The target is a band gap of 0.19 eV for Si7Ge (R3m), with a tolerance of 0.01 eV, and the setting to be varied is the biaxial strain in the (0001) plane. The calculations are done with PBEsol in Quantum ESPRESSO. For this question, the available settings are -2.25, -1.5, -0.75 and 0 %. Runs at any setting in between cannot be made.

As a starting point, a run at -1.5 % yields 0.29 eV. The result so far is too high, but with only one point the direction of change is not yet known. A second run at 0 % gives 0.43 eV. A linear estimate from the last two points puts the target at roughly -2.57 %. The next run is therefore made at -2.25 %, the nearest available setting, and gives 0.20 eV. The value now agrees with the target of 0.19 eV within the tolerance, and the search is complete after three runs.

Each of the runs mentioned above is listed in the table that follows, in the order of calculation.

| strain (%) | band gap (eV) |
|---|---|
| -1.5 | 0.29 |
| 0 | 0.43 |
| -2.25 | 0.20 |